## Reaching a set minimum direct gap in Si4SnC5 (R3m) by changing the biaxial strain in the (0001) plane

For Si4SnC5 (R3m), which biaxial strain in the (0001) plane brings the minimum direct gap to 2.805 eV, within 0.010 eV? We calculate it with PBE+D3, using CP2K. The atoms sit where a prior PBE relaxation put them. Any run has to use one of -1, -0.5, 0, +0.5 and +1 %. Settings in between are not available.

The first run, at -1 %, gives 2.606 eV. The first run used a setting at the end of the range. Its result was too low. Only settings on one side remain. The next run uses 0 %. It gives 2.719 eV. We moved toward the target but not far enough. The next run, at +0.5 %, gives 2.767 eV. The linear estimate from the last two runs is about +0.90 %. The nearest setting we can use is +1 %: 2.808 eV. This is close enough to 2.805 eV, within the tolerance. The search ends after four runs.